Biaxial strain in the (001) plane required for a target volume per atom in Cs2SnCl6 (Fm-3m)

At which biaxial strain in the (001) plane does the volume per atom of Cs2SnCl6 (Fm-3m) reach 31.70 Å³, within 0.03 Å³? Calculations with r2SCAN in VASP 6.6.1 answer this. The available settings are limited to -1, -0.5, 0, +0.5 and +1 %.

Starting at 0 % gives a value of 31.76 Å³.

It is known that stretching a crystal usually gives it more volume. The value so far being too high, -0.5 % was chosen next and gave 31.60 Å³.

Settings -0.5 % and 0 % are neighbours, and the target of 31.70 Å³ lies between their results. Neither result falls within the tolerance. The closest is 0 %, with 31.76 Å³. A linear interpolation between the two reaches the target at about -0.19 %.